Here is how I found the shear strain between [110] and [001] at which GeO2 (rutile) has a mean nearest-neighbour distance of 1.8892 Å, to within 0.0009 Å. All runs were done with rigid-ion Morse in LAMMPS 22 Jul 2025. Bear in mind that the calculations can be set up at 0, +1.12, +2.25 and +3.38 % and at no other settings.

At 0 %, the first calculation came out at 1.8961 Å. With the first run at the very end of the range and its value too high, there was just one direction left to go. +2.25 % came next and gave 1.8835 Å. A linear estimate from the last two runs gives roughly +1.2 %, and since +1.12 % is the nearest available setting, I ran that and obtained 1.8898 Å. Since this lies within the tolerance, the search was complete after three runs.